Which biaxial strain in the (111) plane gives AgCl (rock salt) a mean nearest-neighbour distance of 2.794 Å, within 0.001 Å? To find out, we ran PBE calculations in VASP 6.6.1 at several settings. Only the settings -3, -2, -1 and 0 % were available for the runs.

Starting at 0 %, we obtain 2.803 Å. With the value too high, the choice of the next setting follows from the fact that stretching a crystal usually moves its atoms apart. Accordingly, -2 % is tried next, and it yields 2.794 Å. This is within the tolerance of the target, so the search ends here.